## Which of the crystals that contain platinum has the wanted density of states near the Fermi level

Among 11 crystals that contain platinum, a crystal with a density of states near the Fermi level of 0.59 states/eV per atom, within 0.03 states/eV per atom, is sought. Each density of states near the Fermi level comes from a PBEsol calculation in FLEUR MaX-R8.1, done one candidate after another. Before these calculations, all structures were relaxed with r2SCAN. The table lists the mean atomic mass of each candidate, which is already known.

```json
[
  {"candidate": "MnPtSb (P4_2/mmc)", "mean atomic mass (u)": 124},
  {"candidate": "ZrNbPt2 (Amm2)", "mean atomic mass (u)": 144},
  {"candidate": "AlPt (R-3m)", "mean atomic mass (u)": 111},
  {"candidate": "LiCdPtSn (F-43m)", "mean atomic mass (u)": 108},
  {"candidate": "LaPtGe (I4_1md)", "mean atomic mass (u)": 136},
  {"candidate": "Pt2WMo (Pmm2)", "mean atomic mass (u)": 167},
  {"candidate": "Ta3Pt (Pm-3n)", "mean atomic mass (u)": 184},
  {"candidate": "PtS (zinc blende)", "mean atomic mass (u)": 114},
  {"candidate": "PtRu7 (P-6m2)", "mean atomic mass (u)": 113},
  {"candidate": "AlCu2Pt (Heusler)", "mean atomic mass (u)": 87},
  {"candidate": "Al2CuPt3 (P4/mmm)", "mean atomic mass (u)": 117}
]
```

The choice is guided by earlier results for crystals that contain platinum: those with a higher mean atomic mass mostly have a higher density of states near the Fermi level.

1. The search begins with AlPt, which gives 0.27 states/eV per atom.
2. Since the result is too low, ZrNbPt2 is chosen for its higher mean atomic mass (144 u). It gives 0.58 states/eV per atom.

With the target of 0.59 states/eV per atom met within the tolerance, this crystal is the one that was looked for.